The question is which of 8 sulfur-doped crystals has a change in volume per atom of −0.52 %, within 0.07 %. It is answered by calculating the change in volume per atom of the candidates one by one, with rev-vdW-DF2 in Quantum ESPRESSO.

Before the search is started, the known values of distance to the site's neighbours for the candidates are listed, taken from earlier calculations.

```
candidate,crystal structure,defect,mean distance to neighbours (Å)
WTe2,P6_3/mmc,"S-doped, cell of 24 atoms",2.4291
TiPtTe2Se2,Pm,"S-doped, cell of 24 atoms",2.4288
BSbN2,P3m1,"S-doped, cell of 32 atoms",1.9913
AlBN2,Cm,"S-doped, cell of 32 atoms",1.8739
Bi2Sb2Te5Se,Cm,"S-doped, cell of 30 atoms",2.7769
W2Mo2Te3Se5,P3m1,"S-doped, cell of 36 atoms",2.4370
NbWMo2Se8,P-6m2,"S-doped, cell of 36 atoms",2.4255
BiI,C2/m,"S-doped, cell of 24 atoms",2.6269
```

Among sulfur-doped crystals, a larger distance to the site's neighbours has mostly been found together with a smaller change in volume per atom in earlier results. The search is guided by this rule. The calculation is first made for S-doped TiPtTe2Se2, giving −0.61 %. This result is too low, so a crystal with a smaller distance to the site's neighbours is chosen next: S-doped NbWMo2Se8, whose distance to the site's neighbours is 2.4255 Å. It gives −0.51 %. This result lies within the tolerance, and the search among the crystals is stopped here after two runs.